### Finding a suitable shear modulus among crystals that contain phosphorus

This search looked for a crystal among 14 crystals that contain phosphorus with a shear modulus of 24.43 GPa, within 2.00 GPa. The shear modulus was computed one candidate at a time, with MACE-MPA-0 in MACE.

Earlier calculations had given the volume per atom for each candidate, as shown in the following table.

| candidate | structure | volume per atom (Å³) |
|---|---|---|
| Ga4Sb2AsP | Cm | 25.7 |
| AlGa5AsP5 | Cm | 21.2 |
| Al3PN2 | Cmc2_1 | 13.3 |
| Cr3PO7 | R3m | 11.9 |
| CrFeP2 | P-3m1 | 11.9 |
| Ga6As5P | P3m1 | 23.2 |
| Hg3P2 | Ia-3 | 25.4 |
| Eu3Zn6As4P2 | C2/m | 21.4 |
| Y2PBr3 | P4/mmm | 30.5 |
| SrLi2MgAsPO8 | P3 | 11.6 |
| Al2GaIn2As2P3 | Pm | 24.1 |
| Al4GaP5 | I-4m2 | 20.7 |
| Al2PN | R-3m | 11.8 |
| ReWMo2As4P4 | P1 | 15.7 |

Since earlier results for crystals that contain phosphorus mostly paired a larger volume per atom with a lower shear modulus, this was used to decide which candidate to try.

The first candidate was Ga4Sb2AsP, with a calculated shear modulus of 30.35 GPa. Since the result was above the target, I moved to a larger volume per atom and took Y2PBr3 (30.5 Å³). This gave 25.46 GPa. This was the crystal that was being looked for, so the search ended.